# Locating a desired value of density among crystals that contain silicon

Among 10 crystals that contain silicon, a crystal with a density of 4.1 g/cm³, within 0.2 g/cm³, was sought by calculating the density of one candidate after another with LDA in Quantum ESPRESSO. The following table lists the candidates with their previously known mean atomic masses.

| candidate | mean atomic mass (u) |
|---|---|
| SrAg2Si2 (I4/mmm) | 71.91 |
| HfSiO4 (I4_1/amd) | 45.10 |
| TiSi2 (Cmcm) | 34.68 |
| SiGePb2 (R3m) | 128.78 |
| ScZrNi4Si4 (Cmmm) | 48.33 |
| NbSiC2 (P6_3mc) | 36.25 |
| Si5GeN8 (Pm) | 23.22 |
| VCo2Si (Heusler) | 49.22 |
| CoSi2 (fluorite) | 38.37 |
| RuSi (WC type) | 64.58 |

For crystals that contain silicon, earlier calculations indicate that the density is mostly higher where the mean atomic mass is higher. The search made use of this. For Si5GeN8, the first crystal calculated, the density is 3.7 g/cm³. Since the value falls short of the target, the next candidate is TiSi2, whose mean atomic mass is higher at 34.68 u. Its result is 4.2 g/cm³. This crystal is therefore the one that was sought, and the search ended there.